Among 13 crystals that contain silicon, one with a transverse speed of sound of 2.440 km/s (tolerance 0.100 km/s) is sought. Each candidate is calculated in turn with PET-MAD-S 1.6 in UPET 0.3.1. Already available for all candidates is the mean atomic mass:

| candidate | structure | mean atomic mass (u) |
|---|---|---|
| Zr2SiN4 | I-42d | 38.08 |
| TiTaSi2 | Pmmm | 71.25 |
| TaNbW2Si8 | P-1 | 72.18 |
| Ti2Si3C5 | R3m | 24.00 |
| Si2GeSn2 | R3m | 73.24 |
| Hf2SiSn | P2_1/m | 125.94 |
| Si3Ge2PbC2 | Cmm2 | 57.59 |
| Si4CN3 | Cmmm | 20.80 |
| Ti2TaNbSi8 | Cm | 49.52 |
| Si5PbC6 | Cm | 34.97 |
| SiC | wurtzite | 20.05 |
| MoSiAs | P4/nmm | 66.32 |
| HfTi3Si2Ge2 | Pm | 65.44 |

The choice is guided by earlier results for crystals that contain silicon: a higher mean atomic mass mostly means a lower transverse speed of sound.

The first run, for TaNbW2Si8, gives 4.241 km/s. Too high, hence Hf2SiSn, with mean atomic mass 125.94 u, which is higher. It gives 2.393 km/s. This matches 2.440 km/s within the tolerance, so this crystal is the one looked for.